## The biaxial strain in the (0001) plane at which TiSiC2 (P3m1) reaches a given mean nearest-neighbour distance

This part of the data set asks at which biaxial strain in the (0001) plane the mean nearest-neighbour distance of TiSiC2 (P3m1) reaches 1.9394 Å, within 0.0009 Å. The answer comes from calculations with PBEsol in Quantum ESPRESSO. Within this data set, results can only be looked up at -1, 0, +1 and +2 %.

Starting at 0 %, the calculation gives 1.9338 Å.

So far the value is too low. It is known that stretching a crystal usually moves its atoms apart. This points to +1 % as the next setting, and the run there gives 1.9389 Å. Since this falls within the tolerance, the search is complete.